## Finding the share of Ag replaced by Li that gives AgI (wurtzite) a chosen mean nearest-neighbour distance

Which share of Ag replaced by Li gives AgI (wurtzite) a mean nearest-neighbour distance of 2.7712 Å, within 0.0020 Å? This is found by calculation, with PBEsol in VASP. The available settings are 0, 16.7, 66.7, 83.3 and 100 %, and no others.

First run at 0 %: the result is 2.7912 Å.

Since the first run sat at the edge of the available settings and its value was too high, the remaining settings all lie on one side. Of these, 16.7 % is tried next and gives 2.7721 Å.

This lies close enough to the target of 2.7712 Å, and the search stops after two runs.